For YIn3N4 (Pm-3m), the lattice parameter a is to reach 4.774 Å, within 0.002 Å. The share of N replaced by C needed for this is found with PBEsol calculations in SIESTA. The available runs are limited to 0, 6.25, 12.5 and 25 %.

At 12.5 %, the first run gives 4.760 Å.

The result is too low, but one run cannot show which way to move. A second run at 6.25 % gives 4.750 Å.

A straight line through the last two points crosses the target at about 21.3 %. The run at 25 %, the nearest setting, gives 4.773 Å.

With this, the target is reached. Three runs were needed in total.

For reference, the runs are listed below in the order in which they were made.

<table>
<tr><th>share replaced (%)</th><th>a (Å)</th></tr>
<tr><td>12.5</td><td>4.760</td></tr>
<tr><td>6.25</td><td>4.750</td></tr>
<tr><td>25</td><td>4.773</td></tr>
</table>